Finding the strain along [111] under uniaxial stress that gives BaTiO3 (cubic perovskite) a target mean nearest-neighbour distance

We look for the strain along [111] under uniaxial stress at which BaTiO3 (cubic perovskite) has a mean nearest-neighbour distance of 2.1725 Å, within 0.0005 Å, using r2SCAN calculations in VASP. Calculations are available only at the following settings: -1, 0, +1 and +2 %.

Starting at 0 %, the run gives 2.1702 Å. The value so far is too low. Since stretching a crystal usually moves its atoms apart, the next run moves to +2 %, which gives 2.1746 Å. Drawing a straight line through the last two results puts the target near +1.0 %. At the nearest setting, +1 %, the result is 2.1723 Å. The search is complete, since the result now meets the target of 2.1725 Å within the tolerance. It used three runs.